The task is to find, among 10 films with (110) faces that contain copper, one whose work function is 4.505 eV to within 0.030 eV. Each candidate is calculated in turn with PBEsol in Quantum ESPRESSO. We start from known values. The mean nearest-neighbour distance of each candidate has been calculated before, and the table shows the results.

```
candidate      crystal structure                    film  mean nearest-neighbour distance (Å)
CoCuAg2(110)                P4mm                   3.8 Å                                2.457
ZnCu(110)              CsCl type                  10.3 Å                                2.499
ScInCu2(110)             Heusler                   4.5 Å                                2.660
CrFeNiCu(110)               P4mm                   3.4 Å                                2.342
ZrAlCu2(110)             Heusler                   8.7 Å                                2.629
Ni3Cu2(110)               I4/mmm                   5.2 Å                                2.427
AlGaCu(110)                    –  8 Å, Al at the surface                                2.486
NiCu(110)                 P4/mmm                  14.0 Å                                2.447
AlCoCuW(110)                P4mm                   7.9 Å                                2.441
HfTiCuRu(110)               P4mm                   6.6 Å                                2.585
```

Earlier calculations on films with (110) faces that contain copper show that the work function mostly decreases as the mean nearest-neighbour distance increases. This rule, which we apply only to films with (110) faces that contain copper, guides the choice. We start with ScInCu2(110). The calculation gives 4.034 eV. This is too low, so we turn to a crystal with a smaller mean nearest-neighbour distance: ZnCu(110), with 2.499 Å. It gives 4.782 eV. The linear estimate from the last two results is a mean nearest-neighbour distance of about 2.559 Å. We take HfTiCuRu(110), whose mean nearest-neighbour distance of 2.585 Å is nearest, and obtain 4.263 eV. At this point the search stops without a match. From the results so far and the rule that guided the search, the crystal we want should have a mean nearest-neighbour distance between 2.499 Å and 2.585 Å, yet none of the untried candidates falls in that range. The closest result came from HfTiCuRu(110), with 4.263 eV.